For SiGeN2O (Cm), we search for the biaxial strain in the (001) plane that brings the band gap to 4.39 eV, allowing a deviation of 0.02 eV. All runs use SCAN in VASP 6.6.1. Only the following settings are available for runs: -3.6, -2.4, -1.2 and 0 %.

The run at 0 % comes first and gives 4.23 eV. An initial calculation at the limit of the range gave a value below the target. Only settings in one direction are therefore left, and −2.4 % follows with 4.53 eV. Drawing a straight line through the last two results, we expect the target near −1.3 %. We run at −1.2 %, the closest setting available, and obtain 4.38 eV. With 4.38 eV at −1.2 %, the target is met. In total we needed three runs.

For reference, all runs are collected in the following table in the order they were made.

```
strain (%)  band gap (eV)
0                    4.23
−2.4                 4.53
−1.2                 4.38
```